The task is to pick, from 8 crystals that contain gallium, one with a density of states near the Fermi level of 0.07 states/eV per atom, allowing 0.01 states/eV per atom either way. The density of states near the Fermi level of each candidate is calculated with RPBE+D3 in GPAW, one at a time. Before these calculations, the structures had been relaxed with another method, PBE.

We do not need to calculate the mean atomic mass, because it is already known for all candidates, and the table lists it.

| candidate | structure | mean atomic mass (u) |
|---|---|---|
| La2GaAgAu4 | R-3m | 155.41 |
| Ga2InAsN2 | I-4m2 | 59.53 |
| GaInAsN | P3m1 | 68.37 |
| GaInBi2 | R3m | 150.63 |
| Ga2SbAsN2 | I-4m2 | 60.69 |
| AlGa2AsN2 | I-4m2 | 44.89 |
| GaSb | I-4m2 | 95.74 |
| Ga2SbP | R-3m | 73.05 |

To choose among the candidates, we relied on a trend seen in earlier results for crystals that contain gallium: a higher mean atomic mass mostly goes with a higher density of states near the Fermi level.

We begin the search with GaInBi2 and obtain a density of states near the Fermi level of 0.13 states/eV per atom.

That is too high. The next candidate should have a lower mean atomic mass, so we choose GaSb, with 95.74 u, and obtain 0.40 states/eV per atom.

The result for GaSb moved away from the target, against the rule of thumb. So the mean atomic mass is not all that counts, and we continue the search. We need to bring the value down, so the next crystal should have a lower mean atomic mass. We pick AlGa2AsN2 (44.89 u) and get 0.07 states/eV per atom.

So this is the crystal that was sought, and the search ends at this point.